Identifying a crystal with a target elastic constant C44 among elemental crystals

Which of 11 elemental crystals has an elastic constant C44 of 59.1 GPa, within 7.0 GPa? We calculated the elastic constant C44 with PBE+rVV10L in VASP, one candidate at a time.

Values of the mean nearest-neighbour distance from earlier calculations are collected for all candidates in the following table.

```
candidate  structure  mean nearest-neighbour distance (Å)
As             Pm-3m                                 2.72
Pt               fcc                                 2.80
Rh               fcc                                 2.70
Au               fcc                                 2.92
Bi             Pm-3m                                 3.26
Se            P3_221                                 2.44
Ru               fcc                                 2.69
Ge             Pm-3m                                 2.71
Co               fcc                                 2.48
Ni               fcc                                 2.48
Ge               fcc                                 3.02
```

For elemental crystals, earlier results indicate that the elastic constant C44 is mostly lower where the mean nearest-neighbour distance is larger. The search made use of this relation.

The calculation for Bi, taken first, gives 4.5 GPa. As the result falls short of the target, we turned to a crystal with a smaller mean nearest-neighbour distance, namely Ge (fcc) (3.02 Å), which yields 17.2 GPa. To raise the result, we selected a crystal with a smaller mean nearest-neighbour distance: Pt, at 2.80 Å. Its calculation yields 69.7 GPa. Fitting a straight line to the last two points, the target corresponds to a mean nearest-neighbour distance near 2.84 Å. Au, at 2.92 Å, is the nearest candidate left and yields 31.0 GPa. The search concluded without a match. On the basis of the results obtained and the rule that guided the selection, the desired crystal should have a mean nearest-neighbour distance between 2.80 Å and 2.92 Å, but none of the untried candidates falls within this interval. The closest result was that of Pt, at 69.7 GPa.